The aim was a minimum direct gap of 1.97 eV for K2S3 (Cmc2_1), to within 0.03 eV, by adjusting the thickness of a film with (100) faces. The calculations used PBEsol in VASP. Please keep in mind that only 3.6, 7.1, 10.7 and 14.3 Å can be computed. Intermediate settings are not accessible.

At 14.3 Å, the calculation gives 1.34 eV. An extreme setting was used first, and the value it produced is too low. The remaining options are all on one side, so the next run is at 10.7 Å, with the result 1.42 eV. Since the previous step helped but did not suffice, 3.6 Å was tried next and gave 1.95 eV. With the result inside the tolerance, the search stops at this point.